To find which of 11 crystals of space group Pm-3m reaches a density of 5.5 g/cm³ (within 0.3 g/cm³), I calculated candidates one after the other using PET-OMat-S in UPET 0.3.1.

The mean atomic mass was already known for every candidate, as listed below.

\begin{tabular}{lr}
\hline
candidate & mean atomic mass (u) \\
\hline
Ca3BiP & 72 \\
Fe3HgC & 76 \\
Sc3AlSi & 38 \\
Ca3BiAs & 81 \\
Ca3BiN & 69 \\
Ti3TlN & 72 \\
Nb15In & 94 \\
Li3TaTe4 & 89 \\
YRh3B & 82 \\
YP6 & 39 \\
ZnIr3N & 131 \\
\hline
\end{tabular}

To choose, I relied on what earlier results show for crystals of space group Pm-3m: where the mean atomic mass is higher, the density is mostly higher too.

First up was Sc3AlSi, with a result of 2.6 g/cm³. Since the result was too low, I moved to a crystal with a higher mean atomic mass, Ca3BiN (69 u), and got 4.8 g/cm³. The last two results, joined by a straight line, point to a mean atomic mass of about 79 u. Among those left, Ca3BiAs is closest with 81 u. Its result was 4.0 g/cm³. For Ca3BiAs the result went the opposite way from what the mean atomic mass suggested, so the mean atomic mass is not the only factor. To bring the value up, I chose Li3TaTe4, with a higher mean atomic mass of 89 u, and it gave 5.6 g/cm³. That puts it within the tolerance, so I stopped the search with this crystal.